## Searching over pressure for a target density in W2Se3S (P-3m1)

I looked for the pressure at which W2Se3S (P-3m1) has a density of 9.41 g/cm³, allowing 0.01 g/cm³ either way, and used PBE+D3(BJ) in VASP 6.6.1 for every run. The settings are limited to 0, 0.5, 1 and 1.5 GPa, so any run has to use one of them.

The first run, at 0 GPa, gave 9.17 g/cm³. The value so far is too low. Since pressure raises the density, I moved to 1 GPa, which gave 9.33 g/cm³. Following a straight line through the last two runs leads to about 1.50 GPa. The nearest available setting, 1.5 GPa, gave 9.41 g/cm³. Since this lies within the tolerance, no further runs were needed. The search took three runs in total.

The runs described above appear in the table below, earliest first.

| pressure (GPa) | density (g/cm³) |
|---|---|
| 0 | 9.17 |
| 1 | 9.33 |
| 1.5 | 9.41 |